Calculations with r2SCAN in the unnamed plane-wave code are used, one candidate at a time, to find which of 9 crystals of space group C2/m reaches an effective hole mass of 1.41 mₑ, allowing 0.05 mₑ. Earlier calculations give the minimum direct gap of each candidate, as listed in the table below.

\begin{tabular}{lr}
\hline
candidate & minimum direct gap (eV) \\
\hline
Sc4Ga3N7 & 1.4 \\
HfGeO4 & 4.5 \\
SiGe2SnO8 & 2.8 \\
Si3GeO8 & 4.9 \\
Y3Sc4N7 & 1.0 \\
BeSn2Pb3Te6 & 0.4 \\
InCu7O4 & 0.7 \\
YSc2N3 & 1.1 \\
NaCu7O4 & 1.1 \\
\hline
\end{tabular}

Earlier results for crystals of space group C2/m point to a tendency for the effective hole mass to be larger when the minimum direct gap is larger, and the search makes use of this.

1. The search opens with HfGeO4, for which the result is 2.32 mₑ.
2. The value is too high, which points to a smaller minimum direct gap. The next choice, SiGe2SnO8 at 2.8 eV, yields 1.39 mₑ.

The value is close enough to the target of 1.41 mₑ, so the search ends with this crystal.